Search among 13 crystals of three elements for a volume per atom of 15.7 Å³, tolerance 0.8 Å³. Each candidate run separately with r2SCAN in VASP 6.6.1.

Mean atomic mass is already known for every candidate. Listed below.

| candidate | structure | mean atomic mass (u) |
|---|---|---|
| Al5Cu3Ag2 | Cm | 54.13 |
| MgCd2Te3 | I-4m2 | 105.32 |
| HfNiSi2 | Pmma | 73.34 |
| WTeO6 | P4mm | 50.93 |
| SiCO4 | P321 | 17.35 |
| K4Br2O | I4/mmm | 47.46 |
| NiAu3Sn4 | P2/m | 140.56 |
| LaRh2As2 | P4/nmm | 98.91 |
| NbAlC2 | P-6 | 35.98 |
| Zn2SnO4 | Cmmm | 44.78 |
| ZrHf3O8 | P2/m | 62.89 |
| Na3NbS4 | I-43m | 36.26 |
| GaAsO4 | P3_121 | 34.77 |

We pick using a trend seen before in crystals of three elements. Those with a higher mean atomic mass mostly have a larger volume per atom. The trend is not assumed beyond crystals of three elements.

Started with ZrHf3O8. Got 12.5 Å³. Too low a result points to a higher mean atomic mass, and HfNiSi2, at 73.34 u, is calculated next, yielding 14.9 Å³. This is the one. We stop here.